Searching crystals that contain tellurium for a target volume per atom

The question here is which of 10 crystals that contain tellurium has a volume per atom of 32.48 Å³, within 0.70 Å³. We calculate the volume per atom one candidate at a time, with PBE in VASP. The table below lists the mean atomic mass of each candidate, which is already known.

| candidate | structure | mean atomic mass (u) |
|---|---|---|
| NbSnTe4 | P6/mmm | 120.34 |
| TeO2 | P4_12_12 | 53.20 |
| Mg3Cd2Te3 | P-6m2 | 85.07 |
| PTe | CsCl type | 79.29 |
| Bi4Te | P6/mmm | 192.70 |
| Pd3RuTe2 | P-3m1 | 112.59 |
| V3TeO2 | P6/mmm | 52.07 |
| SnTe3 | Fd-3m | 125.38 |
| Ga2PdTe3 | R-3m | 104.78 |
| As3Te2 | P-3m1 | 95.99 |

In earlier results for crystals that contain tellurium, the volume per atom was mostly larger where the mean atomic mass was higher. We use that to pick the next candidate.

The first candidate is Pd3RuTe2, and its volume per atom comes out at 17.94 Å³.

We need to go up, so we try SnTe3, whose mean atomic mass of 125.38 u is higher. The calculation gives 67.35 Å³.

From the last two results, a linear estimate gives a mean atomic mass of about 116.35 u. NbSnTe4, at 120.34 u, is the closest remaining candidate, and the calculation gives 26.88 Å³.

The search ends here without a match. Based on the results so far and the rule that guided the search, the wanted crystal should have a mean atomic mass between 120.34 u and 125.38 u, but none of the untried candidates falls in that range. The closest result came from NbSnTe4, at 26.88 Å³.